The aim is to find which of 12 crystals of three elements has a minimum direct gap of 1.76 eV, within 0.10 eV. The minimum direct gap is calculated with PBEsol in SIESTA, one candidate at a time. The geometries of the crystals come from an earlier relaxation with r2SCAN.

The following table lists the candidates together with their known mean atomic mass.

```
candidate         structure  mean atomic mass (u)
In3BN4                   Pm                    51
AlGa3P4                 R3m                    45
GaAl3N4                  Cm                    26
HfSnO3     cubic perovskite                    69
Ga6InN7                 R3m                    45
ScAlO3                  R32                    24
LaNbO4                 Cmmm                    49
Zr2GeO6               P-3m1                    39
Ga7As6P                 R3m                    69
MgSc2O4              I4/mmm                    25
Mg5ZnO6                C2/m                    24
Sc4GaN5                I4/m                    32
```

The search is guided by a trend seen in earlier results for crystals of three elements, where a higher mean atomic mass mostly comes with a smaller minimum direct gap.

1. For Zr2GeO6, the first candidate, the result is 2.21 eV.
2. As the result exceeds the target, we turn to a crystal with a higher mean atomic mass, namely AlGa3P4 (45 u), which yields 1.76 eV.

After two runs, the target is reached: AlGa3P4 gives 1.76 eV, close enough to 1.76 eV.